Calculations with SevenNet-l3i5+D3(BJ) in SevenNet are used to find which of 11 crystals of four elements has a formation energy of -1.005 eV/atom. Candidates are taken one by one, and a deviation of up to 0.070 eV/atom is accepted.

Earlier calculations give the volume per atom for each candidate, as listed below.

```
candidate      structure  volume per atom (Å³)
MgZn4CdO6             Cm                 12.78
ScAl2InO6          P-3m1                 10.72
LiGaSeS       I2_12_12_1                 20.95
Na2La2Sn3O10      I4/mmm                 14.21
TiZn2SnO6             R3                 10.94
BaPbSO               R3m                 24.46
MgZn3CdO5            R3m                 12.91
GaInAsP           Pmn2_1                 24.20
Mg3Zn2CdTe6           Cm                 31.80
Hg3Sb2S2Cl8         C2/m                 26.46
ZnCdC2O6             R32                 10.64
```

Earlier results for crystals of four elements show that those with a larger volume per atom mostly have a higher formation energy. This guides the choice of the next candidate.

1. The first calculation, for MgZn3CdO5, gives -1.580 eV/atom.
2. The result is below the target. A crystal with a larger volume per atom is next, LiGaSeS at 20.95 Å³, and it gives -1.018 eV/atom.

The result meets the target value -1.005 eV/atom. This crystal is the one sought, found after two runs.